Picking one of the crystals that contain copper to match a mean nearest-neighbour distance

The aim is to find, among 12 crystals that contain copper, one with a mean nearest-neighbour distance of 2.43 Å (tolerance 0.02 Å). Each candidate is calculated in turn with CHGNet 0.3.0 in the chgnet package.

The table lists the candidates and their mean atomic mass, which is known in advance.

\begin{tabular}{lrr}
\hline
candidate & structure & mean atomic mass (u) \\
\hline
SrCuO2 & P4/mmm & 45.79 \\
InCuAu2Sn & P3m1 & 138.20 \\
LaHf2CuO6 & P4/mmm & 65.54 \\
GaNiCuPd & F-43m & 74.60 \\
NiCuSe2S2 & P2/m & 57.38 \\
CuAuSn2 & Pnnm & 124.48 \\
CuPd & CsCl type & 84.98 \\
NiCu & P4/mmm & 61.12 \\
Al3CoCu & I4mm & 40.69 \\
MgZnCu6 & P4/mmm & 58.87 \\
ZnCu2GeSe4 & I-42m & 72.62 \\
CeCu2SiGe & I4mm & 73.59 \\
\hline
\end{tabular}

Previous results for crystals that contain copper say that a higher mean atomic mass mostly means a larger mean nearest-neighbour distance, at least within this group. The search relies on that. SrCuO2 first: 2.14 Å. That is below target. Next is CuPd, with a higher mean atomic mass of 84.98 u. Result: 2.61 Å. From a straight-line estimate the target should lie at a mean atomic mass of about 69.97 u. Next is ZnCu2GeSe4 (72.62 u), giving 2.43 Å. That is close enough to 2.43 Å to be within the tolerance, so this crystal is the one sought.